At which shear strain between [100] and [010] does the minimum direct gap of AlGa3P4 (Pmm2) come to 1.648 eV, within a tolerance of 0.004 eV? To answer this, a series of PW91 calculations was run in GPAW 26.7.0. Calculations are available only at 0, +1.12, +2.25 and +3.38 %, so the answer can be given only in terms of these settings.

The first setting tried is 0 %, which gives 1.702 eV. With the first run at one end of the range producing a value that was too high, only settings lying on one side were left to examine. Of these, +1.12 % came next, and the result was 1.676 eV. A linear estimate based on the last two runs puts the target near +2.3 %. Since the closest setting available is +2.25 %, the run is made there, with a result of 1.646 eV. The result is thus within the tolerance, which concludes the search after three runs.